Matching a wanted Young's modulus within crystals of the CsCl type that contain gold

Here 8 crystals of the CsCl type that contain gold are checked one at a time for a Young's modulus of 105 GPa, to within 3 GPa, using PET-OMAD-S in UPET 0.3.1. From earlier calculations, we already know the mean nearest-neighbour distance of every candidate. The table lists them.

```
candidate,mean nearest-neighbour distance (Å)
CsAu,3.6017
MgAu,2.8182
ScAu,2.9044
LuAu,3.0213
LaAu,3.2284
BeAu,2.5367
YAu,3.0721
ZnAu,2.7068
```

In earlier results for crystals of the CsCl type that contain gold, the Young's modulus was mostly lower where the mean nearest-neighbour distance was larger. This helps decide which candidate to try. The first candidate is YAu. Its Young's modulus comes out at 92 GPa. Since the result is too low, we turn to ScAu, which has a smaller mean nearest-neighbour distance (2.9044 Å). It gives 105 GPa. This crystal meets the target, and we stop.